### Searching crystals of the CsCl type that contain copper for a target bulk modulus

To find a crystal among 8 crystals of the CsCl type that contain copper with a bulk modulus of 124 GPa to within 3 GPa, sequential PET-OMat-S calculations were carried out in UPET.

Earlier calculations had provided the formation energy for every candidate, as summarised in the following table.

| candidate | formation energy (eV/atom) |
|---|---|
| ZrCu | -0.120 |
| TaCu | 0.190 |
| TiCu | -0.054 |
| HfCu | -0.100 |
| CuRu | 0.443 |
| CuRh | 0.159 |
| ScCu | -0.275 |
| ZnCu | -0.092 |

Among crystals of the CsCl type that contain copper, a higher formation energy had mostly gone with a higher bulk modulus in earlier results, and this was used to select the next candidate.

1. For ZnCu, calculated first, the bulk modulus came out as 115 GPa.
2. This result was too low, so a crystal with a higher formation energy was taken next: CuRh, with 0.159 eV/atom, gave 173 GPa.
3. The last two results, joined by a straight line, pointed to a formation energy of about -0.053 eV/atom. Among those left, TiCu was closest at -0.054 eV/atom, and it gave 123 GPa.

This crystal was accordingly the one sought, and no further candidates were examined after three runs.